Our task is to find the pressure at which H2SeO3 (P1) has a lattice parameter a of 3.90 Å, within 0.03 Å. We shall do this by running rev-vdW-DF2 calculations in VASP. You cannot pick any setting you like, though. A run can be carried out at 0, 2, 4 and 6 GPa only.

We begin at 0 GPa, which gives 4.59 Å. So far the value is too high. Since pressure usually shortens the lattice parameters, the next setting to try is 4 GPa, which gives 4.04 Å.

The direction was right and the step too small, so we try 6 GPa next. It gives 3.91 Å. That is close enough to the target of 3.90 Å, and we can stop.